### Finding the share of Cu replaced by Ag at which MgCu2 (cubic Laves) reaches the wanted volume per atom

Goal: the share of Cu replaced by Ag at which the volume per atom of MgCu2 (cubic Laves) reaches 17.0 Å³, within 0.2 Å³. Calculations with LDA in VASP answer this. The available settings are limited to 0, 25, 50, 75 and 100 %.

We start at 50 % and obtain 15.7 Å³. The value is too low. With one run the direction is unknown, so we try 25 %, which gives 14.6 Å³. A straight line through the last two results meets the target at about 80 %, so we run at the nearest available setting, 75 %, and get 16.9 Å³. This is close enough to the target, and the search ends after three runs.